# Determination of the biaxial strain in the (100) plane that yields a prescribed density in Pt2Se3S (Cm)

Calculations with PBE+D3(BJ) in VASP are used to find the biaxial strain in the (100) plane for which Pt2Se3S (Cm) attains a density of 9.463 g/cm³, to within 0.008 g/cm³. The settings considered here are restricted to -1.6, -0.8, 0, +0.8 and +1.6 %.

An initial run is made at 0 % and results in 9.507 g/cm³. It is known that stretching a crystal usually lowers its density. With the current value too high, the calculation was therefore repeated at +0.8 %, which yielded 9.464 g/cm³. This lies within the tolerance, and the search was concluded after two runs.